This memo sets out a search for the biaxial strain in the (001) plane giving AlGa2InSb4 (Pmm2) a density of 5.364 g/cm³ within 0.007 g/cm³, using r2SCAN calculations in VASP. Runs are limited to -2.4, -1.6, -0.8 and 0 %, and no intermediate settings are available.

We began at 0 %, which gives 5.222 g/cm³. With the current result too low, the search moves to −1.6 %, because stretching a crystal usually lowers its density. The new value is 5.317 g/cm³. The last two runs, joined by a straight line, point to about −2.39 %. The run at −2.4 %, the nearest available, gives 5.364 g/cm³. That is close enough to the target, and the search stops at this point.

The following table summarises every run, in the sequence in which each was made.

```
strain (%)  density (g/cm³)
0                     5.222
−1.6                  5.317
−2.4                  5.364
```